**Searching crystals of space group Fd-3m that contain oxygen for a target transverse speed of sound**

The transverse speed of sound of 11 crystals of space group Fd-3m that contain oxygen is calculated one by one with PBEsol in VASP 6.6.1 until one comes within 0.1 km/s of 3.9 km/s.

For each candidate, the mean nearest-neighbour distance is already known from earlier calculations and is given below.

| candidate | mean nearest-neighbour distance (Å) |
|---|---|
| V2Cd2O7 | 1.938 |
| Cd2Sb2O7 | 2.051 |
| CsAlO2 | 2.160 |
| MoO2 | 2.036 |
| Ta2Cd2O7 | 2.046 |
| Lu2Si2O7 | 1.882 |
| Al2Si2O7 | 1.805 |
| Sc2Ti2O7 | 1.980 |
| Ta2Hg2O7 | 2.054 |
| Lu2Hf2O7 | 2.095 |
| Nb2Cd2O7 | 2.041 |

Since earlier results for crystals of space group Fd-3m that contain oxygen show that those with a larger mean nearest-neighbour distance mostly have a lower transverse speed of sound, the mean nearest-neighbour distance of each candidate offered a guide to where its transverse speed of sound would lie.

Starting with CsAlO2, the calculation gives 3.1 km/s.

This is below the target, and Ta2Hg2O7 is chosen next for its smaller mean nearest-neighbour distance of 2.054 Å. It yields 2.8 km/s.

The result for Ta2Hg2O7 moved away from the target, against the rule of thumb, so the mean nearest-neighbour distance is not all that counts. The search continues. With the value too low, a candidate with a smaller mean nearest-neighbour distance follows. V2Cd2O7, whose mean nearest-neighbour distance is 1.938 Å, gives 3.9 km/s.

This is the crystal sought, since its result meets the target of 3.9 km/s.